Problem: which of 10 films with (110) faces that contain oxygen has an electron affinity of 2.584 eV, to within 0.100 eV? We calculate the electron affinity with PBEsol in VASP, one candidate at a time. The table below lists the mean nearest-neighbour distance for each candidate, taken from earlier calculations.

```
candidate	crystal structure	film	mean nearest-neighbour distance (Å)
Mg2ZnSnO4(110)	I4mm	4.3 Å	2.0001
V2Zn2O7(110)	C2/m	10.1 Å	1.7693
Cs2NiO2(110)	I4/mmm	6.2 Å	2.1846
La2YCu3O6(110)	C2/m	10.8 Å	1.9093
Ba2MgSO6(110)	Fm-3m	11.0 Å	1.9382
MgO(110)	rock salt	10.4 Å	2.0508
CaV2O6(110)	C2/m	6.8 Å	1.7515
NaAgO(110)	I4/mmm	19.9 Å	2.1356
BaO(110)	rock salt	9.8 Å	2.6145
Sc2Si2O7(110)	C2/m	5.1 Å	1.7088
```

What we know from films with (110) faces that contain oxygen is that a larger mean nearest-neighbour distance tends to come with a smaller electron affinity. The choice of candidates follows from this.

The first calculation, for Ba2MgSO6(110), gives 3.809 eV.

The value exceeds the target. Next is Cs2NiO2(110), with a larger mean nearest-neighbour distance, namely 2.1846 Å. The calculation gives 2.402 eV.

From the last two results, a linear estimate gives a mean nearest-neighbour distance of about 2.1527 Å. Among the crystals not yet calculated, NaAgO(110) is closest with 2.1356 Å. Its result is 2.590 eV.

So this is the crystal we were looking for.